## Screening crystals of space group Cmcm by density

The question now is which of 10 crystals of space group Cmcm has a density of 2.1 g/cm³, to within 0.3 g/cm³. I calculate the density with PBEsol in VASP, one candidate at a time.

I already know the mean atomic mass of all candidates. Here it is:

```
candidate  mean atomic mass (u)
SnO                        67.4
Ag                        107.9
Ti3Sn                      65.6
BeS                        20.5
KB3H8                       6.6
TiSi2                      34.7
Cu                         63.5
Cs                        132.9
TiB                        29.3
Na                         23.0
```

Earlier results tell me that, for crystals of space group Cmcm, the density mostly follows the mean atomic mass. This guides which candidate I try next. Starting with Cu, I get 8.9 g/cm³. The result is too high. The next candidate should have a lower mean atomic mass, so I take KB3H8, with 6.6 u, and obtain 1.2 g/cm³. A linear estimate from the last two runs gives a mean atomic mass of about 13.3 u. The closest candidate still available is BeS, at 20.5 u, and it comes out at 2.2 g/cm³. This is close enough to the target of 2.1 g/cm³, so I stop here with this crystal after three runs.